Using PBE+D3(BJ) in VASP, I calculate the static permittivity of 15 crystals of two elements one by one until one comes to 4.0, within 0.4.

For each candidate, the minimum direct gap is known from earlier work, and I collect the values in the following table.

| candidate | minimum direct gap (eV) |
|---|---|
| CdCl2 (P-4m2) | 2.950 |
| KBr (CsCl type) | 4.370 |
| BaCl2 (Pnma) | 5.050 |
| SeS2 (C2) | 1.605 |
| BiI3 (P-31m) | 2.201 |
| HgO (Pnma) | 1.479 |
| CrO3 (Ama2) | 1.999 |
| SbBr3 (R-3) | 2.293 |
| SnO2 (P6_3mc) | 1.640 |
| SiO2 (I4/mcm) | 5.280 |
| CsBr (CsCl type) | 4.463 |
| ZnO (rock salt) | 2.116 |
| MoSe2 (P6_3/mmc) | 1.458 |
| BeCl2 (Ibam) | 6.810 |
| BN (wurtzite) | 8.301 |

For crystals of two elements, a larger minimum direct gap has mostly gone with a lower static permittivity in earlier results, and this guides my choice.

My first calculation is for CsBr, which gives 7.8.

Too high. The next candidate should have a larger minimum direct gap, so I pick SiO2 (5.280 eV), which gives 3.9.

This is the crystal I was looking for, so the search ends after two runs.